Which of 15 crystals that contain indium has a bulk modulus of 197 GPa, within 6 GPa? This is found by calculations with PBEsol in the unnamed code, one candidate at a time.

Earlier work provides volume per atom for each candidate, as listed in the following table.

```
candidate    structure  volume per atom (Å³)
InAg5              R32                  17.3
Ga2InN3          P-3m1                  10.4
AlGa2In2P5          Cm                  22.2
AlGa4InAs6          Cm                  23.5
Y2GaInO6            R3                  12.6
Ga3In2As2N3         C2                  16.8
Ga3InN4           P3m1                  12.4
InTe         rock salt                  29.2
InAg2Sb          P-6m2                  22.4
GaIn3P4             Pm                  24.0
Sc2AlIn2N5          Cm                  11.2
LiIn2BiSeS        Imm2                  28.0
Lu3InN4         I4/mmm                  13.0
In2TlP3           P3m1                  26.0
ZnIn2SnO6           R3                  12.1
```

The choice is guided by earlier results for crystals that contain indium. In these, a larger volume per atom mostly went with a lower bulk modulus. A first calculation is made for AlGa2In2P5. It gives 77 GPa. The value is too low. The next candidate, Ga2InN3, has a smaller volume per atom (10.4 Å³). For it, 209 GPa is obtained. By a linear estimate, a volume per atom of about 11.5 Å³ is needed. The closest remaining candidate is Sc2AlIn2N5 (11.2 Å³). The result is 200 GPa. The target of 197 GPa is met by this crystal. The search stops here.